The search covers 15 crystals of three elements, looking for one with a minimum direct gap of 2.909 eV, within 0.200 eV. Each candidate is calculated separately with PBEsol in Quantum ESPRESSO.

The following table lists the volume per atom of the candidates, known from earlier calculations.

```
candidate	volume per atom (Å³)
TiSiO4 (F-43m)	20.6
ZrSiO4 (I4_1/a)	9.8
CdGeO3 (R-3c)	10.4
Pb3SeS2 (Immm)	26.5
Al4AsP3 (R3m)	21.0
MgHgSe2 (R3m)	27.5
AlCuF4 (P-43m)	13.6
CaHfN2 (R-3m)	12.8
NaMgF3 (cubic perovskite)	11.9
Mg3BiH3 (Pm-3m)	21.1
YAlO3 (I4/mcm)	10.0
NbAlO4 (P-4m2)	9.7
SiGeO4 (Pmmm)	8.6
BaHgF4 (R-3m)	16.8
Al3P2N (I-4m2)	16.4
```

Among crystals of three elements, a larger volume per atom has mostly gone with a smaller minimum direct gap in earlier results, and the search uses this to pick candidates. Calculated first, Mg3BiH3 yields a minimum direct gap of 1.384 eV. The value falls short, which calls for a smaller volume per atom. Next comes Al3P2N, with 16.4 Å³, and it yields 0.795 eV. The value for Al3P2N moves the wrong way, showing that more than volume per atom matters. The search carries on. Since the result is too low, the search turns to SiGeO4, whose volume per atom is smaller at 8.6 Å³. Its result is 3.020 eV. That matches the target of 2.909 eV within the tolerance, so the search ends with this crystal.